At which biaxial strain in the (0001) plane does ScGa2InO6 (R3) reach a mean nearest-neighbour distance of 1.9969 Å, within 0.0020 Å? We answer this with MACE-MPA-0 calculations in MACE. Only the settings -1.5, -0.75, 0, +0.75 and +1.5 % are available for runs.

We start at −0.75 % and obtain 1.9880 Å. Next comes 0 %, chosen because stretching a crystal usually moves its atoms apart and the value so far is too low. This run gives 1.9958 Å. This lies within the tolerance of the target, so the search ends after two runs.